Searching crystals that contain gallium for a target minimum direct gap

Which of 13 crystals that contain gallium has a minimum direct gap of 3.0 eV, within 0.1 eV? Minimum direct gap is calculated one candidate at a time with HSE06 in VASP 6.6.1. The input structures are PBEsol relaxed structures.

Mean atomic mass, already known, for each candidate:

| candidate | mean atomic mass (u) |
|---|---|
| Sc2Al2GaSb5 (Imm2) | 82 |
| Ga2InBiO6 (P-3m1) | 56 |
| Al4GaSb2P3 (R3m) | 51 |
| Rb4NbGaF12 (P-3m1) | 41 |
| Ga2Tl2Te3Se (Fmm2) | 126 |
| Al3GaSb4 (R3m) | 80 |
| GaBiO3 (P6_3/mmc) | 65 |
| SrTiGaIr (F-43m) | 99 |
| GaCuSi2O6 (C2/c) | 29 |
| AlGa3Sb4 (R3m) | 90 |
| Ga2InSbP2 (I-4m2) | 73 |
| Sc2GaInO6 (P-6m2) | 37 |
| YGaN2 (P3m1) | 47 |

The choice is guided by earlier results for crystals that contain gallium: where the mean atomic mass is higher, the minimum direct gap is mostly smaller.

Run 1 is Rb4NbGaF12, with minimum direct gap at 5.3 eV. The result is too high, so Sc2Al2GaSb5 follows, its mean atomic mass higher at 82 u. Result 1.3 eV. Linear estimate from the last two results: mean atomic mass about 65 u. Closest remaining is GaBiO3, at 65 u, giving 3.0 eV. This crystal meets the target of 3.0 eV within tolerance. Search ends.